At what isotropic strain does the shortest interatomic distance of RbBr (rock salt) reach 3.534 Å, to within 0.004 Å? We answer this with PBE calculations in the unnamed plane-wave code. Calculations are available only at -3, -2.5, -2, -1.5, -1, -0.5, 0, +0.5, +1, +1.5, +2, +2.5 and +3 %, so the answer has to be one of these settings.

We begin at 0 % and obtain 3.509 Å. With the value too low, the relevant fact is that stretching the lattice lengthens the bonds. Accordingly the next run uses +0.5 %, giving 3.526 Å. Still short of the target, we push on to +1 %, where the result is 3.544 Å. Neither +0.5 % nor +1 % gives a result within the tolerance, although 3.534 Å lies between their results and the two are adjacent settings. The best we can report is +0.5 %, with 3.526 Å. A linear estimate places the target near +0.72 %.